The aim is to find, among 11 crystals of space group P-4m2 that contain oxygen, a crystal whose minimum direct gap is 1.67 eV within 0.10 eV. Each candidate is calculated in turn with PBE in CP2K. We list the formation energy of the candidates in the table below. The values are taken from earlier calculations.

| candidate | formation energy (eV/atom) |
|---|---|
| ZrTiO4 | -3.1059 |
| GeSnO4 | -1.2091 |
| TaInO4 | -2.2205 |
| LaNbO4 | -2.7405 |
| Zn5CdO6 | -1.3219 |
| Hf3TiO8 | -3.3850 |
| Zr3HfO8 | -3.4441 |
| MgZn5O6 | -1.5868 |
| ZrHf3O8 | -3.5305 |
| HfPbO4 | -2.1550 |
| ZrSnO4 | -2.3709 |

Earlier results for crystals of space group P-4m2 that contain oxygen show that those with a higher formation energy mostly have a smaller minimum direct gap. This guides the choice among the candidates. The first candidate is Zr3HfO8, with a minimum direct gap of 4.08 eV. The result is above the target. A higher formation energy is chosen next: HfPbO4, with -2.1550 eV/atom, which gives 0.66 eV. From a straight line through the last two results, the target lies at a formation energy of about -2.5357 eV/atom. The next candidate is ZrSnO4, with -2.3709 eV/atom. Its result is 1.63 eV. This value is within the tolerance. The search ends with this crystal, after three runs.